SnO (sheet): finding the share of O replaced by F that gives a chosen film height

For SnO (sheet), the film height depends on the share of O replaced by F. Runs with LDA in CP2K are used to find where it equals 2.443 Å, within 0.001 Å. The settings open to calculation are 0, 5.56, 12.5 and 25 %.

At 25 %, the calculation yields 2.542 Å. With the first run at the edge of the range and its value too high, one side of the range is closed. The next run is at 5.56 %. Its value is 2.440 Å. The target lies between the results at 5.56 % and 25 %. The next run is therefore at 12.5 %, between the two, and gives 2.443 Å. With this result the target is met within the tolerance. In total the search took three runs.